Finding the biaxial strain in the (110) plane that gives Mn2Al (I4/mmm) a chosen in-plane stress

This search looks for the biaxial strain in the (110) plane at which the in-plane stress of Mn2Al (I4/mmm) equals 4.4 GPa, to within 0.5 GPa. All runs are done with PBEsol in the unnamed plane-wave code. The available settings are -1, -0.5, +0.5 and +1 %, and no others can be run.

The first run, at +0.5 %, gives 2.2 GPa. So far the result is too low. It is known that more stretching needs more tensile stress. This points to +1 % as the next setting, which gives 4.3 GPa. That lies within the tolerance around the target of 4.4 GPa. The search stops here.